# Rb2KNb3O9 (P3m1): pressure required for a given refractive index at 193 nm

The aim was to find the pressure at which the refractive index at 193 nm of Rb2KNb3O9 (P3m1) reached 2.658, within 0.020. This was determined by calculations with r2SCAN (shifted to the revPBE0 gap) in VASP 6.6.1. Only the settings 0, 3, 6 and 12 GPa were open to calculation.

Starting at 0 GPa, the calculation returned 2.970. The value from the first run was too high, and that run had already used a setting at the limit of the range. This left settings on one side only. The run with 3 GPa gave 2.803. A linear estimate from the last two runs gave about 5.6 GPa, and the calculation was therefore made at 6 GPa, the nearest setting, yielding 2.730. Since the previous step had not gone far enough, the next run went on to 12 GPa. It gave 2.665. This lay within the tolerance, and no further settings were tried.